The question is at which biaxial strain in the (0001) plane the volume per atom of Ti3AlC2 (P6_3/mmc) reaches 12.072 Å³, within 0.030 Å³. We answer it with PBEsol calculations in VASP 6.6.1. For this question, the choice is limited to -3, -2, -1 and 0 %, since those are the only settings at which runs are possible.

A first calculation at 0 % returns 12.434 Å³. At this point the result is too high. It is known that stretching a crystal usually gives it more volume. Following that, the next run uses -2 %, and the value there is 12.057 Å³. This is acceptably close to the target of 12.072 Å³, so the search is complete.